# The biaxial strain in the (010) plane at which TiTaAl6 (Cmmm) reaches the wanted density

The density of TiTaAl6 (Cmmm) should come to 5.342 g/cm³, within 0.020 g/cm³. I searched for the biaxial strain in the (010) plane that does this, using PET-OMAD-S in UPET 0.3.1. Keep in mind that the settings are limited to -3, -1.5, 0, +1.5 and +3 %.

First I tried +1.5 %. The result was 5.082 g/cm³.

So far the value is too low. Since stretching a crystal usually lowers its density, the next setting should be -1.5 %. It gives 5.332 g/cm³.

This lies within the tolerance of the target. The search took two runs.